Task: find the pressure at which the band gap of H11C16N3 (P-1) reaches 1.61 eV, within 0.02 eV. We answer this with LDA calculations in VASP 6.6.1. The crystal structures were relaxed beforehand with another method, HSE06+D3. Pick the setting from this list: 0, 1, 2, 3 and 4 GPa. Other values cannot be run.

We start at 0 GPa. The result is 1.83 eV. The result of the first run, at an end setting, is too high. This leaves settings on one side only. So 2 GPa is the next choice. It gives 1.62 eV. This is close enough to 1.61 eV. We stop after two runs.